### Search among crystals that contain chlorine by effective hole mass

Which of 16 crystals that contain chlorine has an effective hole mass of 1.5 mₑ, within 0.1 mₑ, is determined by calculating the effective hole mass for one candidate at a time with PBE in VASP. The minimum direct gap of each candidate is known from earlier calculations and is listed below.

| candidate | minimum direct gap (eV) |
|---|---|
| Li4AgCl5 (Immm) | 3.52 |
| Sr2P2CCl2 (C2/m) | 1.72 |
| Li3ScCl4F2 (I4/mmm) | 4.23 |
| YClO (P4/nmm) | 5.12 |
| K2CuBr2Cl (P3m1) | 1.31 |
| KBe2BCl2O3 (R32) | 5.72 |
| LiAuCl2 (R-3m) | 1.41 |
| CsKLaAgCl6 (F-43m) | 3.62 |
| Cs2Pb2I3Cl3 (Pmmm) | 1.35 |
| Cs3ICl2 (P-6m2) | 3.69 |
| Cs2AgSbCl6 (Fm-3m) | 2.36 |
| Na2YAuCl6 (Fm-3m) | 2.34 |
| K2SnPbICl5 (Pmmm) | 1.09 |
| Mn2PCl (R-3m) | 1.02 |
| CuAgCl2 (P3m1) | 0.33 |
| CsAu3AsCl (P3m1) | 0.83 |

Earlier results for crystals that contain chlorine show that those with a larger minimum direct gap mostly have a larger effective hole mass. For crystals that contain chlorine, this is used to guide the choice.

1. Calculation of the first candidate, Li3ScCl4F2, yields 2.7 mₑ.
2. With the result too high, Sr2P2CCl2 is calculated next, as its minimum direct gap of 1.72 eV is smaller. The value obtained is 0.9 mₑ.
3. A straight-line estimate through the last two results gives a minimum direct gap of about 2.56 eV. The nearest remaining candidate, Cs2AgSbCl6 at 2.36 eV, yields 0.4 mₑ.
4. The value obtained for Cs2AgSbCl6 moved in the wrong direction, so the minimum direct gap alone does not decide the outcome. Further candidates are calculated. A larger minimum direct gap is sought because the last value is too low. The candidate Cs3ICl2 (3.69 eV) is taken and gives 2.2 mₑ.
5. From a straight line through the two most recent points, a minimum direct gap of about 3.17 eV is expected to meet the target. Among those left, Li4AgCl5 (3.52 eV) is nearest, and its result is 1.5 mₑ.

The crystal sought is thereby found, and no further candidates are examined.